Search for a target formation energy among crystals that contain niobium

The search looks among 12 crystals that contain niobium for one with a formation energy of −0.88 eV/atom, within 0.09 eV/atom. Candidates are calculated one by one with PBE in Quantum ESPRESSO.

Below is the mean nearest-neighbour distance of each candidate, taken from earlier calculations.

```
candidate	mean nearest-neighbour distance (Å)
Ta2NbCN2 (Cm)	2.10
Nb2WCN2 (Immm)	2.17
NaLiTaNbSe6 (R3)	2.52
NbMo2 (CdI2 type)	2.76
CsNbO3 (P4mm)	2.13
TaNbSe5 (Pmn2_1)	2.40
Rb2TaNbO6 (P4/mmm)	2.20
Ta2Nb3C5 (R-3m)	2.23
NbV3N4 (Pm-3m)	2.11
LuNbO4 (Cmmm)	2.02
TiNbO4 (Pmn2_1)	1.99
NbWMoSi6 (Imm2)	2.63
```

For crystals that contain niobium, earlier results link the mean nearest-neighbour distance to the formation energy: where the mean nearest-neighbour distance is larger, the formation energy is mostly higher. The choice of candidates follows this.

First, Nb2WCN2 is calculated: −0.53 eV/atom. With the value too high, the next candidate is Ta2NbCN2, with a smaller mean nearest-neighbour distance (2.10 Å). It yields −0.89 eV/atom. This is the crystal sought. The search took two runs.